This search looks for the biaxial strain in the (001) plane that gives CdHgTeS (Pmm2) a volume per atom of 30.23 Å³. The tolerance is 0.04 Å³. Each run uses PET-MAD-S 1.6 in UPET 0.3.1. Only -1, 0, +1 and +2 % can be used. Other settings are not available for runs.

The first run is at 0 %. It gives 30.35 Å³. The value so far is too high. It is known that stretching a crystal usually gives it more volume. The next setting is therefore −1 %. It gives 30.15 Å³. −1 % and 0 % are neighbouring settings. The target of 30.23 Å³ lies between their results. Neither result is within the tolerance. The closest is −1 %, at 30.15 Å³. A straight line between the two results reaches the target at about −0.6 %.